Searching crystals that contain aluminium for a given bulk modulus

Question: which of 10 crystals that contain aluminium has a bulk modulus of 180 GPa, within 5 GPa? The bulk modulus is calculated with SevenNet-l3i5 in SevenNet 0.13.0, one candidate at a time.

The volume per atom of each candidate is known from earlier calculations and listed below.

| candidate | volume per atom (Å³) |
|---|---|
| ScAl5WO12 (P1) | 9.82 |
| Al4SbP3 (Amm2) | 22.86 |
| AlAgPtRu2 (I4mm) | 15.06 |
| YAlGa (Cmcm) | 20.93 |
| Al4Co15 (P4/mmm) | 11.65 |
| ScAlCdTe4 (I-4) | 35.40 |
| Sc3AlN4 (C2/m) | 10.86 |
| AlInO3 (R3c) | 10.56 |
| V12AlSn3 (Fm-3) | 14.98 |
| Sc5Al2Sb7 (C2/m) | 25.32 |

Since earlier results for crystals that contain aluminium mostly pair a larger volume per atom with a lower bulk modulus, the search is guided by the volume per atom. For Al4SbP3, the first candidate, the bulk modulus is 66 GPa. The value falls short of the target, so the choice moves to a smaller volume per atom. ScAl5WO12 (9.82 Å³) gives 178 GPa. With this result the target 180 GPa is met, and this crystal is the answer.